Which biaxial strain in the (10-10) plane gives Ta2NbN3 (P-6) a mean nearest-neighbour distance of 2.0572 Å, within 0.0010 Å? Calculations with PET-MAD-S 1.6, carried out in UPET 0.3.1, settle this. Calculations are available only at -2, -1, 0, +1 and +2 %.

Starting at 0 %, the calculation returns 2.0734 Å.

The value so far is too high. It is known that stretching a crystal usually moves its atoms apart. The next run therefore uses -2 %, which gives 2.0578 Å. The target of 2.0572 Å is thus met within the tolerance. The search ends after two runs.